The pressure giving NbSnO4 (Cmmm) a lattice parameter a of 6.7767 Å (within 0.0070 Å) is sought. Each run uses PBEsol in VASP. Runs are available only at 0, 3, 6 and 9 GPa.

First run at 6 GPa gives 6.7280 Å. The result is too low, and pressure usually shortens the lattice parameters. That points to 0 GPa, which was run next and gives 6.7906 Å. The results at 0 GPa and 6 GPa enclose the target, so 3 GPa is next. Result: 6.7579 Å. Result: no setting qualifies. Closest is 0 GPa with 6.7906 Å. The target of 6.7767 Å lies between the values for 0 GPa and 3 GPa, two neighbouring settings, and interpolating linearly between them places it at about 1.3 GPa.